We searched 12 crystals that contain gallium for one with a shear modulus of 35 GPa (within 3 GPa). Candidates were calculated one after another with PET-OMAD-S in UPET.

The formation energy of each candidate was already known from earlier calculations and is listed below.

| candidate | structure | formation energy (eV/atom) |
|---|---|---|
| Ca2GaSb | Amm2 | -0.74 |
| GaN | zinc blende | -0.61 |
| GaIn2Sb3 | I-4m2 | -0.08 |
| GaAgTe2 | I-42d | -0.21 |
| Ga3P2N | P3m1 | -0.26 |
| Al3Ga3InAs7 | Cm | -0.34 |
| AlGaAg2Te4 | I-4 | -0.25 |
| GaIn2Sb3 | Imm2 | -0.08 |
| Li2GaIr | F-43m | -0.39 |
| Al2GaN3 | P3m1 | -1.18 |
| AlGa2As3 | I-4m2 | -0.35 |
| Ga6As5N | P31m | -0.28 |

We used a trend from earlier results for crystals that contain gallium: those with a higher formation energy mostly have a lower shear modulus. First calculated was GaIn2Sb3 (I-4m2), with a shear modulus of 22 GPa. This was too low, so a crystal with a lower formation energy came next: GaAgTe2, whose formation energy is -0.21 eV/atom. It gave 17 GPa. GaAgTe2 did not follow the rule of thumb: its result lay further from the target. The formation energy was not all that mattered, so we kept going. Since the result was too low, we chose Li2GaIr, with a lower formation energy (-0.39 eV/atom). Its result was 39 GPa. The last two results, on a straight line, pointed to a formation energy of about -0.36 eV/atom. Among those left, AlGa2As3 (-0.35 eV/atom) was nearest. Its result was 37 GPa. This crystal met 35 GPa, which ended the search after four runs.